ZnBi2Te4 (single layer): the biaxial strain in its plane that gives a chosen minimum direct gap

Calculations with HSE06@PBE in GPAW 26.7.0 are used to find the biaxial strain in its plane that brings the minimum direct gap of ZnBi2Te4 (single layer) to 1.478 eV, within 0.010 eV. The crystal structures had been relaxed beforehand with PBE. Calculations can be done at 0, +1.2, +2.4 and +3.6 % and at no other setting.

The search begins at 0 %, with a result of 1.553 eV.

A value that is too high at the outermost setting leaves a single direction open. The search therefore continues with +2.4 % and obtains 1.390 eV.

A straight line through the two latest results crosses the target near +1.1 %. The closest available setting is +1.2 %, and it yields 1.472 eV.

This agrees with 1.478 eV to within the tolerance, and the search is complete.